The aim was to find the biaxial strain in the (10-10) plane at which the density of Ga5InN6 (P31m) reached 6.244 g/cm³, within 0.020 g/cm³. This was answered with PBEsol calculations in VASP. The set of settings was fixed in advance at -2, -1, 0, +1 and +2 %, so runs could be made at these values only.

The first run, at 0 %, gave 6.328 g/cm³. So far the value had been too high. It is known that stretching a crystal usually lowers its density. On that basis +2 % was chosen next, and it gave 6.159 g/cm³. From the last two runs, a linear estimate pointed to about +1.0 %. At +1 %, the nearest setting available, the result was 6.244 g/cm³. With this the target was reached within the tolerance. The search took three runs in total.

The following table lists the runs in the order they were made.

| strain (%) | density (g/cm³) |
|---|---|
| 0 | 6.328 |
| 2 | 6.159 |
| 1 | 6.244 |